The task is to find, among 13 crystals of space group R3m, a crystal whose minimum optical phonon frequency is 13.6 cm⁻¹, within 1.0 cm⁻¹. Each candidate is calculated in turn with PET-OMat-S as implemented in UPET.

For each candidate, the mean nearest-neighbour distance from earlier calculations is given in the table below.

| candidate | mean nearest-neighbour distance (Å) |
|---|---|
| Mg2Cd3SeS4 | 2.54 |
| Ga3In4N7 | 2.05 |
| AlBAsN | 1.80 |
| Al2Ga3SbAs4 | 2.50 |
| Ta4W3 | 2.78 |
| Al2Ga3Sb2P3 | 2.44 |
| Nb4W3 | 2.77 |
| LiIn3Pt2 | 2.72 |
| Al5As4P | 2.45 |
| MnCo2Pd2 | 2.54 |
| CrCdTe2 | 2.75 |
| ScAl2In2N5 | 1.99 |
| Si4Sn | 2.41 |

In crystals of space group R3m, as earlier results show, those with a larger mean nearest-neighbour distance mostly have a lower minimum optical phonon frequency. The search is directed accordingly.

We start with Ga3In4N7, which gives 43.7 cm⁻¹. Since the result is too high, the next candidate should have a larger mean nearest-neighbour distance. We choose Si4Sn, with 2.41 Å, and obtain 46.6 cm⁻¹. The calculation for Si4Sn does not follow the rule of thumb, since the result moves away from the target. Other factors besides the mean nearest-neighbour distance matter, so we continue. Since the result is too high, the next candidate should have a larger mean nearest-neighbour distance. We choose LiIn3Pt2, with 2.72 Å, and obtain 41.5 cm⁻¹. The result lies above the target. Moving to a larger mean nearest-neighbour distance, we calculate Ta4W3 (mean nearest-neighbour distance 2.78 Å) and find 13.4 cm⁻¹. The search thus ends with this crystal, which meets the target within the tolerance.